The maximum zone-centre phonon frequency without LO shift was to come to 310.33 cm⁻¹, within 20.00 cm⁻¹, for one of 9 crystals of space group P31m. The candidates were calculated singly with SevenNet-l3i5 in SevenNet 0.13.0.

Each candidate's mean atomic mass, known beforehand, is given in the table below.

| candidate | mean atomic mass (u) |
|---|---|
| Al5GaN6 | 24 |
| Al6Sb3As2P | 59 |
| In6Sb3As2P | 103 |
| Sc6AsN5 | 35 |
| Tl3As5O9 | 67 |
| K3As5O9 | 37 |
| In6AsN5 | 69 |
| Ga6Sb3As2P | 80 |
| Si5SnC6 | 28 |

The choice was guided by earlier results for crystals of space group P31m, in which a higher mean atomic mass mostly went with a lower maximum zone-centre phonon frequency without LO shift. The search began with Al6Sb3As2P, which gave 363.68 cm⁻¹. Too high, so the search moved to a higher mean atomic mass, choosing Tl3As5O9 at 67 u. It gave 792.45 cm⁻¹. With Tl3As5O9, the result moved away from the target despite its mean atomic mass. The rule of thumb did not hold here, and the search went on. Being too high, the result pointed to a higher mean atomic mass. In6Sb3As2P (103 u) was calculated next and gave 296.76 cm⁻¹. This was the crystal that was sought, and the search stopped after three runs.